We want to find, among 13 films with (110) faces, one whose density of states near the Fermi level is 0.93 states/eV per atom to within 0.05 states/eV per atom. Each candidate is calculated in turn with PBE in CP2K.

For each candidate, the mean nearest-neighbour distance is known from earlier work, and the table below summarises it.

| candidate | crystal structure | film | mean nearest-neighbour distance (Å) |
|---|---|---|---|
| WO2(110) | P4_2/mnm | 14.0 Å | 1.96 |
| Nb(110) | bcc | 18.7 Å | 2.83 |
| HfNbCN(110) | P4/mmm | 11.2 Å | 2.19 |
| AlNiPdBi(110) | Pmn2_1 | 10.5 Å | 2.54 |
| NbC(110) | zinc blende | 10.2 Å | 2.06 |
| PdIr(110) | P4/mmm | 9.7 Å | 2.68 |
| NaTl3Cd2(110) | – | 8 Å, Cd at the surface | 3.29 |
| TiSi(110) | rock salt | 7.2 Å | 2.51 |
| NiSi(110) | Pmmn | 8.9 Å | 2.32 |
| NiPdSiGe(110) | Pmm2 | 7.0 Å | 2.45 |
| Pd(110) | fcc | 12.5 Å | 2.75 |
| Hf2NiRu(110) | Heusler | 6.8 Å | 2.70 |
| ScAg(110) | CsCl type | 9.6 Å | 2.89 |

The choice is guided by a pattern seen in earlier results for films with (110) faces: a larger mean nearest-neighbour distance mostly comes with a higher density of states near the Fermi level.

The search begins with PdIr(110), at 1.53 states/eV per atom. Because the result is too high, we choose NiSi(110) next, whose mean nearest-neighbour distance of 2.32 Å is smaller. Its value is 0.26 states/eV per atom. A straight line through the last two results puts the target at a mean nearest-neighbour distance of about 2.51 Å. Of the remaining candidates, TiSi(110) comes nearest with 2.51 Å, and it gives 0.92 states/eV per atom. That does it: TiSi(110) comes out at 0.92 states/eV per atom, within the tolerance of the target, after three runs altogether.